# Searching crystals of space group R3m for a given minimum direct gap

The task is to find, among 9 crystals of space group R3m, one with a minimum direct gap of 0.643 eV, within 0.060 eV. Candidates are calculated one by one with r2SCAN+rVV10 in VASP 6.6.1. The crystal structures were relaxed beforehand with a different method, PBEsol.

The table gives the mean atomic mass, known for all candidates.

```
candidate   mean atomic mass (u)
SnPbTeS                   121.39
BeSnAs2                    69.39
Sc2AlGa2N5                 32.64
Y2Sc2InN5                  45.26
TiSi2N4                    22.87
SiGe                       50.36
Y2Sc2AlN5                  36.47
Y2Sc2GaN5                  40.75
Zn4CdS5                    53.42
```

Earlier data on crystals of space group R3m help here. Those with a higher mean atomic mass tend to have a smaller minimum direct gap. So the mean atomic mass points to the next candidate.

The search begins with Y2Sc2GaN5, whose minimum direct gap is 1.508 eV. The last result is too high. So a crystal with a higher mean atomic mass is next: BeSnAs2, with 69.39 u. It gives 0.520 eV. Since the result is too low, the next candidate has a lower mean atomic mass. This is SiGe, with 50.36 u. Its result: 0.672 eV. The result is within the tolerance. The search ends with this crystal.